**A screen of crystals of two elements by minimum direct gap**

Among 10 crystals of two elements, we seek one whose minimum direct gap is 7.793 eV within 0.200 eV, calculating candidates one by one with G0W0@PBE in VASP. The crystal structures had been relaxed beforehand with rev-vdW-DF2. The mean atomic mass of each candidate is already known and listed below.

| candidate | mean atomic mass (u) |
|---|---|
| PbO (P4/nmm) | 111.6 |
| PbI2 (CdI2 type) | 153.7 |
| BN (R3m) | 12.4 |
| AsF5 (I4/m) | 28.3 |
| SeBr (Aea2) | 79.4 |
| GeTe (rock salt) | 100.1 |
| SiSe2 (Ibam) | 62.0 |
| SnSe (wurtzite) | 98.8 |
| SiC (zinc blende) | 20.0 |
| PbTe (rock salt) | 167.4 |

Among crystals of two elements, a higher mean atomic mass mostly goes with a smaller minimum direct gap, according to earlier results. The search uses this trend to pick the next candidate. The search opens with PbTe, at 1.128 eV. This is too low, so a crystal with a lower mean atomic mass is next: AsF5, with 28.3 u. It gives 7.870 eV. This is the crystal sought, and the search ends.